Searching crystals that contain cadmium for a wanted Young's modulus

Task: which of 13 crystals that contain cadmium has a Young's modulus of 182.3 GPa, within 5.0 GPa? We calculate the Young's modulus with SevenNet-0 in SevenNet, one candidate at a time. The table below shows the formation energy for each candidate. These values come from earlier calculations.

\begin{tabular}{lrr}
\hline
candidate & structure & formation energy (eV/atom) \\
\hline
MgZnCd2O4 & P-4m2 & -1.53 \\
AlGa3Cd4As4S4 & R3m & -0.51 \\
Cd4Ag5 & I4/mmm & -0.06 \\
MgAlGa3CdO8 & R3m & -2.11 \\
CdO & wurtzite & -1.03 \\
Cd7Te4Se2S & Cm & -0.54 \\
Ba3Cd3SiGe2 & R32 & -0.48 \\
MgAl4CdO8 & F-43m & -2.72 \\
Cd2SbBr & P3m1 & -0.38 \\
Li2CdSnS4 & I-42m & -0.87 \\
Cd5Te4Se & R3m & -0.51 \\
AlInCdO4 & R3m & -1.91 \\
Mg5Cd3S8 & P-4 & -1.12 \\
\hline
\end{tabular}

Among crystals that contain cadmium, the Young's modulus is mostly lower where the formation energy is higher. This is known from earlier results. We choose candidates with it in mind.

Candidate 1 is Cd2SbBr. We get a Young's modulus of 16.8 GPa. The value is below the target. So the next crystal should have a lower formation energy. MgAl4CdO8 has -2.72 eV/atom, and it gives 179.4 GPa. The search ends here, after two runs. This is the crystal we looked for.